The question is at which biaxial strain in the (001) plane the mean nearest-neighbour distance of BaHg (CsCl type) reaches 3.652 Å, within 0.003 Å. Calculations with PET-OMat-S in UPET answer it. Calculations can be performed at -1, 0, +1 and +2 % and at no other setting.

The first setting is 0 %. It yields 3.658 Å.

The last result was too high. It follows from physics that stretching a crystal usually moves its atoms apart. The search accordingly proceeds to −1 %. The run gives 3.643 Å. The settings −1 % and 0 % are neighbours in the range. The target of 3.652 Å lies between their results. Neither result is within the tolerance. The closer one is 0 %, with 3.658 Å. A straight line between the two results reaches the target at about −0.4 %.